**Which biaxial strain in the (001) plane gives ZnCu2GeSe4 (I-42m) the density I wanted**

The question is at which biaxial strain in the (001) plane the density of ZnCu2GeSe4 (I-42m) reaches 5.522 g/cm³, within 0.008 g/cm³. I answered it with PBEsol calculations in CP2K 2026.2. Runs are only possible at -2, -1, 0, +1 and +2 %, so I'll stick to those.

First I tried -2 %. That gives 5.562 g/cm³. The current value is too high. I went to 0 % because stretching a crystal usually lowers its density, and that run returned 5.474 g/cm³.

A linear estimate from the last two runs gives roughly -1.1 %, so the next run was at -1 %, the closest I can do, with 5.517 g/cm³. That falls inside the tolerance, and the search took three runs in total.